Search over share of Pb replaced by Sn for a target band gap of CsPbBr3 (cubic perovskite)

At which share of Pb replaced by Sn does the band gap of CsPbBr3 (cubic perovskite) reach 0.93 eV, within 0.06 eV? Calculations with PBEsol in GPAW are used to find it. Calculations are limited to 0, 33.3, 66.7 and 100 %.

A first calculation at 66.7 % yields 0.54 eV. This is under the target. A second point is needed to see which way to move, so the next run is at 33.3 %: 0.93 eV. That meets the target of 0.93 eV. Search complete.